### Biaxial strain in the (001) plane as a control on the minimum direct gap of GaAl3N4 (P-43m)

The task: find the biaxial strain in the (001) plane at which GaAl3N4 (P-43m) has a minimum direct gap of 3.326 eV, within 0.008 eV. We calculate with PBE in FLEUR. The structures come from an earlier relaxation with PBEsol. We treat the settings as a discrete list: -3, -2, -1 and 0 %. A run at any value outside this list is not possible.

A first calculation at 0 % gives 3.439 eV. Our first choice is the setting at one end of the range, and the result is too high. Only one side is left to search. We continue with -1 %, which gives 3.384 eV. A linear estimate from the last two runs points to about -2.1 %. We run at -2 %, the closest setting we have, and get 3.329 eV. With this value inside the tolerance, the search is complete after three runs.

For reference, the table sets out all the runs so far, from first to last.

\begin{tabular}{lr}
\hline
strain (\%) & minimum direct gap (eV) \\
\hline
0 & 3.439 \\
-1 & 3.384 \\
-2 & 3.329 \\
\hline
\end{tabular}